Question: which of these 12 crystals that contain palladium reaches a maximum atomic spin moment of 1.826 μB, within 0.080 μB? We answer it with optB88-vdW in VASP, one candidate per run. Structure relaxation was a separate step. It used another method, PBEsol. We already know the density of states near the Fermi level of every candidate from earlier calculations:

| candidate | structure | DOS within 0.2 eV of the Fermi level (states/eV per atom) |
|---|---|---|
| NiPd | R-3m | 1.56 |
| Ni3Pd2Pt3 | P4mm | 1.55 |
| MnCo2Pd | P2_1/m | 1.48 |
| Co2PdPt | P2_1/m | 1.10 |
| CoPd | WC type | 1.04 |
| Co2NiPd | P2_1/m | 1.12 |
| Fe2CoNi4Pd | Pmmm | 0.68 |
| FeCo2Pd | P2_1/m | 1.10 |
| Co3Pd2PtSi3 | Amm2 | 0.87 |
| CoNi2Pd | P2/m | 1.38 |
| NiPd | C2/m | 1.52 |
| MnFe2Pd5Pt2 | P4mm | 1.04 |

We use a trend from earlier results. In crystals that contain palladium, a higher density of states near the Fermi level usually comes with a smaller maximum atomic spin moment.

We start with CoNi2Pd. Its maximum atomic spin moment comes out as 1.740 μB. Too low. We move to a lower density of states near the Fermi level and choose Co2NiPd, whose density of states near the Fermi level is 1.12 states/eV per atom. The result is 1.725 μB. With Co2NiPd, we are further from the target than before. The rule of thumb is not exact, and the density of states near the Fermi level is not the whole story. We continue. To bring the value up I chose Co2PdPt, with a lower density of states near the Fermi level (1.10 states/eV per atom). It gives 1.806 μB. This meets the target: Co2PdPt gives 1.806 μB. The search took three runs.